We want a crystal among 15 crystals of space group Cmc2_1 whose mean nearest-neighbour distance is 1.8711 Å to within 0.0400 Å. Each candidate is calculated separately with PBEsol in VASP.

The mean atomic mass of each candidate is already known:

| candidate | mean atomic mass (u) |
|---|---|
| Li2SnS3 | 38 |
| In4CO4 | 59 |
| Ag5BiS4 | 88 |
| BaCa2As2 | 73 |
| Mg3Hf2O7 | 45 |
| RbKS3 | 44 |
| Ba2InSbSe5 | 101 |
| LiSnSb | 82 |
| Zn2CdTe3 | 104 |
| Pt4Si3Ge | 117 |
| Al2GaN3 | 28 |
| Al3As2P | 44 |
| BaCa2P2 | 56 |
| Mg2AsN3 | 28 |
| BaCa2Sb2 | 92 |

Earlier results for crystals of space group Cmc2_1 show that those with a higher mean atomic mass mostly have a larger mean nearest-neighbour distance. This guides the choice.

The first calculation, for LiSnSb, gives a mean nearest-neighbour distance of 2.9450 Å. This is too high, so the next candidate has a lower mean atomic mass: Mg2AsN3, at 28 u. It gives 1.8844 Å. This is the crystal the search was looking for. It took two runs.